The aim is to find the strain along [0001] under uniaxial stress at which LiFe6SiGe3 (R3m) has a density of 7.06 g/cm³, to within 0.01 g/cm³. The runs use MACE-MPA-0 in MACE. We can only run the calculations at -3.6, -2.4, -1.2 and 0 %.

The first run, at 0 %, gives 7.00 g/cm³.

The value so far is too low. Since stretching a crystal usually lowers its density, we move to −1.2 %, which gives 7.06 g/cm³.

That is within the tolerance, and the search ends after two runs.